### Selection of a crystal with a target band gap from crystals of three elements

Which of 8 crystals of three elements has a band gap of 1.52 eV, within 0.10 eV? The candidates are calculated one by one with r2SCAN+rVV10 in VASP 6.6.1. The calculations were performed on structures relaxed beforehand with HSE06+D3.

The following table gives the mean atomic mass of every candidate, which is known in advance.

| candidate | structure | mean atomic mass (u) |
|---|---|---|
| AlIn2Se3 | P1 | 82.3 |
| Mo2SeS3 | Pm | 61.2 |
| CuC2N3 | Cmcm | 21.6 |
| Al2Si4O11 | P-1 | 20.1 |
| As2Te2S | R-3m | 87.4 |
| HfW2O8 | P-3m1 | 61.3 |
| Sc2Te2S | R-3m | 75.4 |
| AlSbI6 | C2/m | 113.8 |

In earlier results for crystals of three elements, the mean atomic mass and the band gap mostly move in opposite directions: a higher mean atomic mass goes with a smaller band gap. This is used to select candidates.

1. The search begins with Al2Si4O11, which gives 4.84 eV.
2. This is too high, so a crystal with a higher mean atomic mass is taken next: AlIn2Se3, whose mean atomic mass is 82.3 u. It gives 1.46 eV.

This crystal is the one looked for, and no further candidates need to be examined.